The aim is to find the biaxial strain in the (001) plane at which the band gap of YAlO3 (Imma) reaches 4.250 eV, within 0.020 eV. This is determined by a series of PBEsol calculations in Quantum ESPRESSO. Within this study, a crystal can be evaluated at -2, -1, 0, +1 and +2 % only.

A first calculation is made at +2 % and returns 4.442 eV.
The initial calculation was made at an extreme setting and produced a value above the target. This leaves only settings on one side, and the search proceeds to 0 %, for which the result is 4.369 eV.
The previous step went the right way without going far enough. A run at -1 %, beyond it, yields 4.302 eV.
A linear estimate from the last two runs places the target near -1.8 %. The closest setting available is -2 %, which yields 4.220 eV.
The settings -2 % and -1 % are neighbours, and the target of 4.250 eV lies between their results, but neither result is within the tolerance. The closer of the two is -2 %, with 4.220 eV. A linear interpolation between them reaches the target at about -1.6 %.